## Matching a set electron affinity within films with (010) faces

This entry identifies which of 14 films with (010) faces has an electron affinity of 3.881 eV, within 0.080 eV. It calculates the electron affinity for one candidate at a time with r2SCAN+rVV10 in VASP. The crystal structures come from an earlier relaxation with a different method, PBEsol. The table below lists the band gap for each candidate, taken from earlier calculations.

```
candidate,crystal structure,film,band gap (eV)
LiHC2O2(010),P-1,4.7 Å,3.190
Ga5Sb4As(010),Cm,4.3 Å,1.224
BaSnS2(010),–,"12 Å, Ba at the surface",2.107
BaSn2PbS4(010),–,"12 Å, Pb at the surface",2.064
BaCaSn2S4(010),–,"12 Å, Ca at the surface",2.094
ZrHfO4(010),P2_1/m,7.1 Å,4.007
Cu2SnS3(010),Cc,17.2 Å,0.200
GaAgSeS(010),Cc,8.2 Å,1.835
MgCd2Te3(010),Imm2,6.9 Å,2.142
Ge3TeSeS(010),Cm,4.0 Å,1.158
BaSrSn2S4(010),–,"12 Å, Sr at the surface",2.046
ScTaO4(010),P2/c,11.4 Å,4.472
In2IBr(010),Amm2,9.3 Å,1.549
CsI3(010),Pnma,10.2 Å,2.041
```

Earlier results for films with (010) faces show that those with a larger band gap mostly have a smaller electron affinity. This guides the choice of candidates.

A calculation for ScTaO4(010), the first candidate, gives an electron affinity of 2.878 eV. The result falls short of the target. The search moves to a smaller band gap and takes LiHC2O2(010) (3.190 eV), which gives 3.308 eV. A straight line through the last two results reaches the target at a band gap near 1.482 eV. Nearest among those left is In2IBr(010) (1.549 eV), with a result of 3.504 eV. That is too low, so the next candidate has a smaller band gap: Ga5Sb4As(010), with a band gap of 1.224 eV. It gives 3.857 eV. This crystal meets the target of 3.881 eV, so no further candidate follows.